Which biaxial strain in the (0001) plane gives ZnS (P6_3mc) a volume per atom of 19.127 Å³, to a tolerance of 0.030 Å³? Runs with LDA in CP2K settle the question. The settings open to calculation are restricted to -0.8, 0, +0.8 and +1.6 %.

The first calculation, at 0 %, yields 18.708 Å³. The last value was too low, and stretching a crystal usually gives it more volume. Accordingly, +0.8 % is tried next and yields 18.911 Å³. From the last two runs, a linear estimate puts the target at about +1.65 %. At +1.6 %, the nearest setting to this, the result is 19.115 Å³. This falls within the tolerance of the target, so the search ends.